The search covers 13 crystals of space group I4/m, of which one with a band gap of 4.607 eV, to within 0.100 eV, is required. Each candidate is calculated individually with HSE06@PBE in GPAW. The geometries were not optimised in this step, having previously been relaxed with PBE. The following table lists the candidates together with their known mean atomic mass.

| candidate | mean atomic mass (u) |
|---|---|
| SnO2 | 50.2 |
| MgCd2MoO6 | 44.1 |
| TaPb2BiO6 | 90.0 |
| Ca4ZnO5 | 30.6 |
| Ca2TaBiO6 | 56.6 |
| Sr2MgMoO6 | 39.1 |
| Ca2HfSnO6 | 47.3 |
| HfCd2SnO6 | 61.8 |
| Sr2ZrHfO6 | 54.1 |
| Mg2HfSnO6 | 44.2 |
| Sr2YSbO6 | 48.2 |
| Sr2PtSO6 | 49.8 |
| Ga2Te5 | 111.1 |

Among crystals of space group I4/m, a higher mean atomic mass has in earlier results mostly gone together with a smaller band gap. The search draws on this tendency.

The first calculation, for MgCd2MoO6, gives a band gap of 3.173 eV. To raise the result, the search moves to a lower mean atomic mass, selecting Ca4ZnO5 (30.6 u). The value obtained is 4.551 eV. This crystal thus satisfies the criterion, and the search ends here.